### Screening crystals that contain iron for a set value of net spin moment per atom

Which of 11 crystals that contain iron has a net spin moment per atom of 1.622 μB, within 0.060 μB? The net spin moment per atom is calculated with PBE in VASP, one candidate at a time. The structures used here are those obtained by relaxation with LDA.

Values of the density of states near the Fermi level from earlier calculations are given below for all candidates.

```
candidate    structure  DOS within 0.2 eV of the Fermi level (states/eV per atom)
Mn2FeCo           Pmmm                                                       1.26
FeNiB2            Amm2                                                       0.45
Mn2FePt3          Cmmm                                                       1.10
MnFe3           P4/mmm                                                       0.99
Ba2GaFeO4F2     I4/mmm                                                       0.40
Sr2HfFeO6        Fm-3m                                                       0.34
Fe3CoNiPt         P3m1                                                       0.87
La2Fe3AuSi4      P-4m2                                                       0.70
Mn2FeNi3          Cmmm                                                       1.22
Mn2FePd3          Cmmm                                                       0.97
Ba2FeI6          Fm-3m                                                       0.77
```

For crystals that contain iron, earlier results indicate that the net spin moment per atom is mostly larger where the density of states near the Fermi level is higher. This serves as a guide.

The first candidate is Mn2FeNi3. Its net spin moment per atom comes out as 0.806 μB. The result falls short of the target. The next candidate should have a higher density of states near the Fermi level, and Mn2FeCo, at 1.26 states/eV per atom, is chosen. It yields 1.631 μB. The search is complete. This crystal is the one that was looked for.